I search for the pressure that brings the product of resistivity and mean free path of K (bcc) to 17.748 ×10⁻¹⁶ Ω m² ± 0.200 ×10⁻¹⁶ Ω m², calculating with PBE in VASP 6.6.1. Available settings: 0, 1, 2, 3 and 4 GPa. Calculations at other settings are not possible.

The first run, at 0 GPa, gives 22.281 ×10⁻¹⁶ Ω m². My first run used the setting at one end of the range, and its result came out too high. That leaves only settings on one side, so I ran 1 GPa next, which gives 19.774 ×10⁻¹⁶ Ω m². The linear estimate from the last two runs is about 1.8 GPa. I run the closest setting, 2 GPa, and get 18.369 ×10⁻¹⁶ Ω m². Right direction, but too short a step. I continue to 3 GPa and get 17.335 ×10⁻¹⁶ Ω m². The search ends without a match. Results for 2 GPa and 3 GPa, adjacent settings, fall on either side of 17.748 ×10⁻¹⁶ Ω m², and both are outside the tolerance. 3 GPa comes closest at 17.335 ×10⁻¹⁶ Ω m². Interpolating linearly between them, I estimate the target setting at about 2.6 GPa.